The question is at which biaxial strain in the (001) plane the density of VP2O7 (P2_1/c) reaches 2.80 g/cm³, within 0.01 g/cm³. I answered it with PET-OMat-S calculations in UPET 0.3.1. The only settings I can do runs at are -2.4, -1.6, -0.8 and 0 %.

My first run was at 0 %, which gives 2.76 g/cm³.

So far the value is too low. We know that stretching a crystal usually lowers its density, so the next setting I tried was −1.6 %. It gave 2.84 g/cm³.

Fitting a straight line to the last two points puts the target near −0.80 %, so I ran the closest available setting, −0.8 %, and got 2.80 g/cm³.

That meets the target within the tolerance, after three runs.